Our aim was to tune the strain along [1-100] under uniaxial stress until the phonon-limited hole mobility at 300 K across the stress of GaAlN2 (R3m) came within 3.00 cm²/(V s) of 101.27 cm²/(V s). All runs were done in Quantum ESPRESSO with PBEsol. The mobility also draws on other calculations: HSE06 bands from VASP, and GGA electron–phonon couplings from Quantum ESPRESSO. The calculations could be done at -1, -0.5, 0, +0.5 and +1 % only.

We started at +0.5 % and got 74.28 cm²/(V s). Since this is too low and we do not yet know which way the value changes, we also ran 0 %, which gives 49.67 cm²/(V s).

Drawing a straight line through the last two results puts the target near +1.05 %, so we ran the closest available setting, +1 %, and got 100.76 cm²/(V s). This meets the target of 101.27 cm²/(V s) within the tolerance, which ends the search.